## Matching a desired mean nearest-neighbour distance across crystals that contain lead

Calculations with SIESTA 5.4.2 at the optB88-vdW level were carried out candidate by candidate to find which of 12 crystals that contain lead has a mean nearest-neighbour distance of 2.342 Å within 0.030 Å. The table below gives the known mean atomic mass for all candidates.

| candidate | structure | mean atomic mass (u) |
|---|---|---|
| PbBi | P4/mmm | 208.09 |
| SnPb3O | Pm-3m | 151.26 |
| SiPbCl6 | P312 | 56.00 |
| CdPbPF | P4/nmm | 92.40 |
| BaSn2PbO6 | Amm2 | 67.79 |
| Si3Ge4SnPbC | Cm | 71.27 |
| BaTi2PbO6 | P4/mmm | 53.63 |
| Zr3Cu2Au2Pb2 | Amm2 | 134.34 |
| GePbCl4 | R-3m | 70.27 |
| SrNb2PbO6 | P4/mmm | 57.66 |
| GePbCO | P3m1 | 76.96 |
| Rh3Pb2S2 | R-3m | 112.46 |

For crystals that contain lead, earlier results indicate that the mean nearest-neighbour distance is mostly larger where the mean atomic mass is higher. We use this to guide the choice. A first calculation for CdPbPF gives 2.661 Å. With the result above the target, we turned to SiPbCl6, whose mean atomic mass of 56.00 u is lower, and found 2.358 Å. With this result, the search has found the crystal it was looking for, after two runs.